### Search over biaxial strain in the (001) plane for the mean nearest-neighbour distance of PdSeS (Pca2_1)

Looking for the biaxial strain in the (001) plane that gives PdSeS (Pca2_1) a mean nearest-neighbour distance of 2.3280 Å (within 0.0005 Å). Using rVV10 in VASP 6.6.1. We can compute at -1.5, -0.75, 0, +0.75 and +1.5 % and at no other settings.

First calculation at 0 % gives 2.3223 Å.

So far the value is too low. We know that stretching a crystal usually moves its atoms apart. That points to +0.75 %, which gives 2.3267 Å.

Right direction, not far enough. Next: +1.5 %. It gives 2.3280 Å.

This is within the tolerance of the target. The search ends.